The mean nearest-neighbour distance of ZnCdSeS (P3m1) depends on the strain along [0001] under uniaxial stress, and the task is to find the setting at which it equals 2.3974 Å within 0.0007 Å. All calculations use LDA in VASP 6.6.1. Only the settings -3.6, -2.4, -1.2 and 0 % are available for the runs.

The initial run is made at 0 % and gives 2.4024 Å. So far the value is too high. Since stretching a crystal usually moves its atoms apart, the next setting should lie on the side that corrects this, and -2.4 % was chosen. It gave 2.3930 Å. By a linear estimate from the two most recent runs, the target lies at about -1.3 %. The calculation at the nearest available setting, -1.2 %, gives 2.3974 Å. This is close enough to the target to end the search, which took three runs in total.